### Tuning the density of ZrN (rock salt) by share of Zr replaced by In

Question: at which share of Zr replaced by In does the density of ZrN (rock salt) come to 7.65 g/cm³, within 0.05 g/cm³? I answer it with PET-OMAD-S calculations in UPET. The available settings are 0, 25, 50, 75 and 100 %, and nothing in between.

At 75 % the result is 8.10 g/cm³.

The value is too high, and one run gives no direction. Second run at 50 %: 7.83 g/cm³.

From a straight line through the last two runs: about 33 %. Next run at 25 %, the closest I can use. Result: 7.64 g/cm³.

That is within the tolerance, so I stop here.